Target: strain normal to the plane of SnSb2Te2S2 (R3m) equal to -1.510 %, tolerance 0.300 %. Variable: biaxial strain in the (0001) plane. Method: rev-vdW-DF2. Program: VASP. Runs are available only at the following settings: -2.4, -1.2, +1.2 and +2.4 %.

The first run is made at -1.2 % and gives 1.339 %. The current result is too high. It is known that a crystal that is stretched in a plane usually gets thinner across it. Accordingly, +2.4 % is chosen next. Result: -2.646 %.

A straight line through the last two runs reaches the target at about +1.4 %. The nearest available setting is +1.2 %, which gives -1.322 %. The tolerance is met. No further runs are made.